# Density of states near the Fermi level across crystals of space group Pm

This page tracks a search among 11 crystals of space group Pm. The goal is a density of states near the Fermi level of 0.29 states/eV per atom, give or take 0.01 states/eV per atom. Candidates are calculated one by one with PBE+D3(BJ) in GPAW 26.7.0. For each candidate, the volume per atom is known from earlier calculations. The table lists these values.

| candidate | volume per atom (Å³) |
|---|---|
| ZrVSe2S2 | 20.1 |
| TaPtAs2Cl2 | 20.7 |
| TaWSe2S2 | 19.3 |
| ZrPtTe2Se2 | 23.9 |
| PdPtTe2Se2 | 21.5 |
| HfMoS4 | 18.8 |
| TiSnSeS3 | 21.2 |
| LuVS6 | 18.9 |
| VAlSe2S2 | 19.0 |
| NbMoS4 | 17.6 |
| ReMoS4 | 17.0 |

Among crystals of space group Pm, a larger volume per atom mostly goes with a lower density of states near the Fermi level. This comes from earlier results. It helps us pick the next candidate.

The first candidate is VAlSe2S2. Its density of states near the Fermi level comes out as 0.41 states/eV per atom. The result is above the target. The next candidate should have a larger volume per atom. We take TaPtAs2Cl2, whose volume per atom is 20.7 Å³, and get 0.29 states/eV per atom. The result is close enough to the target. So this crystal is the one we wanted.